Finding the crystal among crystals of space group F-43m with the wanted net spin moment per atom

The aim here is to find, among 8 crystals of space group F-43m, one with a net spin moment per atom of 0.503 μB to within 0.030 μB. Each candidate gets its own PBE calculation in VASP, one after the other.

We already have the mean nearest-neighbour distance for all candidates from earlier work, as follows.

| candidate | mean nearest-neighbour distance (Å) |
|---|---|
| MnGaPtRu | 2.643 |
| GdAgHgPt | 3.019 |
| SrDyMgSbO6 | 2.195 |
| Mn4ZnCdS8 | 2.352 |
| YFeNi4O8 | 1.977 |
| PrYAl4 | 2.969 |
| TaCo4W | 2.488 |
| SrCaDySbO6 | 2.204 |

For crystals of space group F-43m, past results suggest that a larger net spin moment per atom usually comes with a larger mean nearest-neighbour distance. We pick candidates with that in mind. We began with GdAgHgPt, whose net spin moment per atom comes out at 1.780 μB. The result is above the target, so the next pick has a smaller mean nearest-neighbour distance. That is SrDyMgSbO6, with 2.195 Å, and it gives 0.514 μB. This crystal meets the target of 0.503 μB, which completes the search.